Search among crystals that contain lithium for a target elastic constant C11

The elastic constant C11 was to come to 64.49 GPa, within 3.00 GPa, for one of 10 crystals that contain lithium. The candidates were calculated singly with PBEsol in the unnamed plane-wave code. Values of the mean nearest-neighbour distance from earlier calculations are given below for all candidates.

| candidate | structure | mean nearest-neighbour distance (Å) |
|---|---|---|
| LiScRhSb | F-43m | 2.7539 |
| LiSbSe2 | I4_1/amd | 2.8053 |
| Li2PbF6 | P321 | 2.0099 |
| LiYRhSb | F-43m | 2.8414 |
| Li2HfF6 | P-31m | 2.0120 |
| Li2ZrF6 | P-31m | 2.0191 |
| LiInSe2 | I4_1/amd | 2.6874 |
| Li2NbF6 | P-31m | 1.9918 |
| LiTaO3 | cubic perovskite | 2.1268 |
| LiLuRhSb | F-43m | 2.8075 |

Previous results for crystals that contain lithium indicated that the elastic constant C11 mostly rose with the mean nearest-neighbour distance, those with a larger mean nearest-neighbour distance having a higher elastic constant C11. The search followed this. For LiTaO3, the first candidate, the elastic constant C11 came out as 478.62 GPa. Being too high, the result pointed to a smaller mean nearest-neighbour distance. Li2PbF6 (2.0099 Å) was calculated next and gave 66.00 GPa. This one fell within the tolerance and was taken as the result of the search for 64.49 GPa.